Calculations with PBEsol in VASP were used to determine the share of Tl replaced by Zn at which the lattice parameter a of LaTl (CsCl type) reaches 3.766 Å, within 0.010 Å. No settings other than 0, 33.3, 66.7 and 100 % were considered in the calculations.

The value obtained in the first run, at 33.3 %, is 3.855 Å.

The result lies above the target. To find the direction, a second run is performed at 66.7 %, which yields 3.773 Å.

The target 3.766 Å is thereby reached within the tolerance, and no further runs were made.